This memo records a search for the pressure at which InCu3Ag2Sn2 (Pm) reaches a volume per atom of 17.494 Å³, give or take 0.040 Å³. All runs use PET-OMAD-S in UPET 0.3.1. The settings open to me are 0, 1.5, 3 and 4.5 GPa. Nothing in between can be run.

Starting point: 4.5 GPa, with a result of 16.668 Å³. Status: the value is too low. From physics, pressure lowers the volume per atom. I therefore ran 1.5 GPa next, which returned 17.177 Å³.

From the last two runs, a linear estimate points to about -0.4 GPa, so I chose 0 GPa as the nearest available setting. It gives 17.481 Å³. The run at 0 GPa gives 17.481 Å³ and meets the target. In total I needed three runs.